**Worked exercise: screening crystals of three elements for a given transverse speed of sound**

The target was a transverse speed of sound of 2.959 km/s, with a tolerance of 0.100 km/s, and the candidates were 13 crystals of three elements. Each run used MACE-MPA-0 in MACE and covered a single candidate.

The mean atomic mass of each candidate was already known and was listed in the table below.

```
candidate  structure  mean atomic mass (u)
TaNbAl6         Cmmm                 54.47
Y4InN5          R-3m                 54.05
V5CN4           R-3m                 32.27
BeGeN2         I-42d                 27.41
ScNbGa2         Pmmm                 69.33
BaTiO3           R3m                 46.64
TaNbCo4         R-3m                 84.93
Ti2Sn3O10   P4_2/mnm                 40.79
MgVO3           Cmcm                 24.65
HfCu2Se3        C2/m                 90.42
Ti7TaC4          R3m                 47.01
Nb6CN2         P-3m1                 66.38
Cs2TeSe2      Cmc2_1                110.27
```

Earlier data on crystals of three elements showed a higher mean atomic mass mostly paired with a lower transverse speed of sound. The next candidate was chosen with this in mind.

1. A first run was made for Ti7TaC4, giving 3.193 km/s.
2. Being too high, the result led to the choice of Y4InN5, a crystal with a higher mean atomic mass of 54.05 u, which yielded 3.982 km/s.
3. The rule of thumb failed for Y4InN5, whose result moved away from the target. Since mean atomic mass evidently did not settle the matter alone, we carried on. Being too high, the result led to the choice of TaNbCo4, a crystal with a higher mean atomic mass of 84.93 u, which yielded 2.620 km/s.
4. From the last two results, a linear estimate gave a mean atomic mass of about 77.24 u. Of those not yet calculated, ScNbGa2 was nearest at 69.33 u. It gave 2.926 km/s.

The result was within the tolerance of the target, which identified this crystal as the one sought.